Among 9 crystals of space group I4mm, the aim is to find one whose lattice parameter c is 9.257 Å, within 0.100 Å. Each candidate is calculated in turn with PBE+D3(BJ) using GPAW 26.7.0.

The mean atomic mass of each candidate is already known and is listed below:

```
candidate  mean atomic mass (u)
MgSnO2                       44
ZnSnO2                       54
CdSnO2                       66
InCuSn                       99
YBiTeO2                      91
Fe4Te3S                      80
InAuSn                      144
ZrGePb2O6                    67
MgSn3O4                      56
```

The choice is guided by a trend seen in earlier results for crystals of space group I4mm: those with a higher mean atomic mass mostly show a larger lattice parameter c. For the first candidate, Fe4Te3S, the result is 12.180 Å. The result is above the target. The next candidate, MgSnO2, has a lower mean atomic mass of 44 u and gives 9.219 Å. This crystal is the one that was looked for, so the search ends after two runs.